To find the share of O replaced by Cl at which TiO2 (I4/mmm) has a maximum gap near the Fermi level of 1.42 eV (within 0.01 eV), I did a series of LDA runs with GPAW. Bear in mind that the only settings available for runs are 0, 4.17, 6.25 and 12.5 %.

To begin with I did a run at 0 % and got 1.48 eV. The first run used a setting at one end of the range, and its result was too high. That leaves only the settings on one side, so I tried 6.25 % next, which gave 1.40 eV. A linear estimate from the last two points puts the target at roughly 4.7 %, so the next run was at 4.17 %, the closest available setting, giving 1.42 eV. That falls within the tolerance, so no further runs were needed.